The mean nearest-neighbour distance of KNbO3 (P4mm) as a function of strain along [110] under uniaxial stress

For KNbO3 (P4mm), the strain along [110] under uniaxial stress is sought at which the mean nearest-neighbour distance equals 2.0949 Å to within 0.0007 Å. The calculations employ PBEsol and were run in the unnamed code. The runs are restricted to -2.25, -1.5, -0.75 and 0 %, and no other settings are available.

The initial run was made at −2.25 % and produced 2.0814 Å. The value obtained so far is too low. Since stretching a crystal usually moves its atoms apart, the next run was made at −1.5 %, which gives 2.0891 Å.

A linear estimate from the last two results places the target at about −0.94 %. The run was made at −0.75 %, the closest setting available, and yielded 2.0911 Å. The last step went in the right direction but not far enough, so the next run was made further on, at 0 %. It gave 2.0945 Å. This lies within the tolerance of the target, and the search is concluded after four runs.